The question is which of 15 crystals of space group P4/mmm has a longitudinal speed of sound of 2.97 km/s, within 0.20 km/s. I calculated the longitudinal speed of sound with r2SCAN in VASP, one candidate at a time. For each candidate, the volume per atom is already available from earlier calculations:

```
candidate  volume per atom (Å³)
TaRh                       15.7
NaLaBiI                    35.9
TiNbC2                     10.9
HfTiC2                     11.4
K2PdCl4                    29.1
HgPd                       17.7
LaSnPb2                    29.4
AuPt                       16.4
CsMg4As2P                  26.3
HfTaB2                     12.9
TaMoC2                     10.8
ZrTaSi2                    18.1
CaTaNO2                    12.8
TaAlPb2O6                  12.2
CaCdF4                     13.3
```

What helps here is that, in earlier results for crystals of space group P4/mmm, a larger volume per atom has mostly come with a lower longitudinal speed of sound. So the volume per atom can guide which one to check. K2PdCl4 comes first, at 3.23 km/s. Since the result is above the target, I picked a crystal with a larger volume per atom, LaSnPb2 with 29.4 Å³, and got 3.04 km/s. It's within the tolerance, so this is the one. Total: two runs.